**A scan over the pressure to reach a wanted volume per atom for ZrSnPb2O6 (P4/mmm)**

For ZrSnPb2O6 (P4/mmm), we look for the pressure at which the volume per atom comes to 12.77 Å³ within 0.06 Å³. All runs use PET-OMAD-S and are done in UPET. Runs can be done at 0, 4, 8 and 16 GPa, but not at any setting in between or beyond.

We start at 0 GPa and get 13.85 Å³.

The current result is too high. Given that pressure lowers the volume per atom, the setting 8 GPa is the sensible next step, and it yields 13.24 Å³.

A linear estimate from the last two runs points to about 14.2 GPa. We use 16 GPa, the nearest setting we can run, and obtain 12.74 Å³.

That falls close enough to 12.77 Å³, and the search is done.